Using VASP with PBE, we calculate the mean nearest-neighbour distance of 11 crystals of space group P-6m2, one at a time, looking for a value of 2.1377 Å within 0.0300 Å. For every candidate, the mean atomic mass is already known and is given in the following table.

\begin{tabular}{lr}
\hline
candidate & mean atomic mass (u) \\
\hline
Mo2PN & 59.22 \\
TiSiO4 & 23.32 \\
HfCrN2 & 64.62 \\
Mg4As2S & 39.87 \\
In2Cu2AgAu & 110.26 \\
Ta6AlSiC4 & 99.07 \\
MgSc2PbO6 & 41.74 \\
Li6CO & 8.71 \\
ZnAu3 & 164.07 \\
Li6BiP & 35.20 \\
Co2NiSiGe & 55.45 \\
\hline
\end{tabular}

Earlier results for crystals of space group P-6m2 show that those with a higher mean atomic mass mostly have a larger mean nearest-neighbour distance, and we use this to guide the choice. The first candidate is Ta6AlSiC4, whose mean nearest-neighbour distance comes out at 2.2971 Å. Too high. A lower mean atomic mass should help, so HfCrN2 is next, with a mean atomic mass of 64.62 u. It gives 2.1276 Å. The target of 2.1377 Å is met within the tolerance, so this is the crystal we wanted.